Search for a prescribed estimated Vickers hardness among crystals that contain arsenic

Which of 14 crystals that contain arsenic has an estimated Vickers hardness of 4.8 GPa, within 0.1 GPa? We calculate the estimated Vickers hardness one candidate at a time with PET-OMat-S in UPET. Previously calculated bulk moduli of the candidates are given below.

| candidate | structure | bulk modulus (GPa) |
|---|---|---|
| Al2Ga3Sb3AsP | Cm | 53.57 |
| In3B2As5 | R3m | 60.90 |
| AlGa5As6 | R3 | 59.85 |
| AlGaAsP | I2_12_12_1 | 70.41 |
| AlGa3InAs5 | R3m | 57.70 |
| Ga5As4N | R3m | 65.67 |
| B5Sb3As2 | Imm2 | 105.85 |
| AlIn6Sb2As5 | Cm | 45.99 |
| Ga2InAs2P | I-4m2 | 59.55 |
| Al3As2P | Cc | 71.79 |
| Al6As5P | P3m1 | 69.58 |
| AlGa3SbAsP2 | Pm | 61.60 |
| Al3As2P | Imm2 | 71.83 |
| Al2Ga2SbAsP2 | P-4 | 64.57 |

Guided by earlier results, in which crystals that contain arsenic with a higher bulk modulus mostly show a higher estimated Vickers hardness, the search proceeds accordingly. We start with In3B2As5, whose estimated Vickers hardness comes out as 3.9 GPa. Since the value lies below the target, we turn to Ga5As4N, whose bulk modulus is higher at 65.67 GPa. It gives 4.8 GPa. This crystal meets the target of 4.8 GPa, ending the search after two runs.